## Finding the pressure that gives TaNbC2 (P-3m1) a chosen change in volume per atom

Our task is to find the pressure at which TaNbC2 (P-3m1) has a change in volume per atom of −2.8 %, within 0.2 %. Calculations with r2SCAN, run in VASP 6.6.1, will answer it. We can carry out runs at 4, 8, 12 and 16 GPa and at no other settings.

The first run, at 12 GPa, gives −4.2 %. This is too low, and a single run does not tell us which way to go. A second run at 8 GPa gives −2.9 %. That is close enough to the target of −2.8 %, so we stop.